This section finds the biaxial strain in the (001) plane that gives HfSiSn2O8 (Cmmm) a density of 7.3 g/cm³. The tolerance is 0.1 g/cm³. PBEsol calculations in VASP 6.6.1 are used. The choice of setting is limited to -1.5, 0, +1.5 and +3 %.

The search begins at 0 %, which gives 7.1 g/cm³. The value so far is too low. Since stretching a crystal usually lowers its density, the next setting is -1.5 %. It gives 7.3 g/cm³. The target is met within the tolerance, and the search is complete.